At what strain along [001] under uniaxial stress does the density of RbKS3 (Cmc2_1) reach 2.618 g/cm³, to within 0.004 g/cm³? We answer this with calculations using PBEsol in VASP 6.6.1. We are restricted to the settings -3, -1.5, 0, +1.5 and +3 %, and no other runs can be performed.

The first run, at -3 %, gives 2.705 g/cm³.

So far the value is too high. Since stretching a crystal usually lowers its density, the next setting should lie on the side that corrects this, and we therefore try -1.5 %, which gives 2.683 g/cm³.

The straight line through the two latest runs meets the target at about +2.9 %. Taking the nearest available setting, +3 %, we find 2.621 g/cm³.

The result is within the tolerance of the target, so we stop here, having made three runs.